Goal: a lattice parameter b of 9.78 Å ± 0.02 Å for ZrHfCo4Si4 (Cmmm), by varying the share of Si replaced by Ge. Calculations: MACE-MPA-0, MACE. The calculations can be run at 0, 25, 50, 75 and 100 % and at no other setting.

A first run at 100 % yields 9.93 Å.

Since the first run, at an end setting, already gave a value that is too high, only one side is left. Next: 75 %, giving 9.86 Å.

A straight line through the last two runs reaches the target near 46 %. The nearest available setting, 50 %, gives 9.77 Å.

This is within the tolerance of the target, so the search ends.